Ag2IBr (C2/m): finding the shear strain between [010] and [100] that gives a chosen mean nearest-neighbour distance

At what shear strain between [010] and [100] does the mean nearest-neighbour distance of Ag2IBr (C2/m) reach 2.885 Å, within 0.001 Å? Calculations with PBE in VASP answer this question. The settings open to calculation are 0, +1.2, +2.4 and +3.6 %.

Starting at 0 %, we obtain 2.896 Å. The opening run sat at one end of the range of settings. Its value is too high. This leaves only the settings on one side. The search continues with +2.4 %, which yields 2.885 Å. The tolerance is satisfied. The search therefore ends.